Let us ask at what biaxial strain in the (10-10) plane the density of AlCoNi (P3m1) equals 7.046 g/cm³, allowing a tolerance of 0.010 g/cm³. The answer comes from calculations with PBEsol, made in VASP 6.6.1. Only a discrete set of settings can be examined here, namely -2.25, -1.5, -0.75 and 0 %.

We begin at 0 % and obtain 7.019 g/cm³.

The value so far is too low. Since stretching a crystal usually lowers its density, the next setting lies on the side that corrects this, and it is −1.5 %. It gives 7.138 g/cm³.

Since the target falls between the results at −1.5 % and 0 %, we choose −0.75 %, which lies between them, and obtain 7.079 g/cm³.

The available settings do not allow the target of 7.046 g/cm³ to be met within the tolerance. The two neighbouring settings −0.75 % and 0 % bracket it, and 0 % comes nearer, with 7.019 g/cm³. A straight line between their results meets the target at about −0.34 %.

For reference, the runs are gathered below in the sequence in which they were performed.

```
strain (%)  density (g/cm³)
0                     7.019
−1.5                  7.138
−0.75                 7.079
```